At which strain along [11-20] under uniaxial stress does the minimum direct gap of TiSiC2 (P3m1) reach 0.73 eV, to within 0.01 eV? Calculations with PBEsol in GPAW answer this. Runs are possible only at -2.4, -1.6, -0.8 and 0 %.

A first run is made at 0 %. It gives 0.81 eV.

Since the first run sat at the edge of the available settings and its value was too high, the remaining settings all lie on one side. Of these, −0.8 % is tried next and gives 0.79 eV.

That moved towards the target without reaching it, so the next run goes further, to −1.6 %. It gives 0.76 eV.

Drawing a straight line through the last two results puts the target near −2.40 %. At −2.4 %, the nearest available, the value is 0.73 eV.

The result is within the tolerance. The search is complete after four runs.